## Search over biaxial strain in the (001) plane for a target volume per atom of RbCdSb (P4/nmm)

It is to be determined at which biaxial strain in the (001) plane the volume per atom of RbCdSb (P4/nmm) is 33.7 Å³, with a tolerance of 0.1 Å³. PBEsol calculations in GPAW 26.7.0 are used for this. Calculations can be carried out only at the following settings: -1.2, 0, +1.2 and +2.4 %.

A first run was made at +1.2 %, giving 33.4 Å³.

It is known that stretching a crystal usually gives it more volume. As the current value is too low, +2.4 % is chosen for the next run, and a value of 33.9 Å³ is obtained.

Neither +1.2 % nor +2.4 % gives a result within the tolerance, although the target of 33.7 Å³ lies between their results and no setting exists between them. The setting +2.4 % comes closest, with 33.9 Å³. A linear estimate puts the target at about +1.9 %.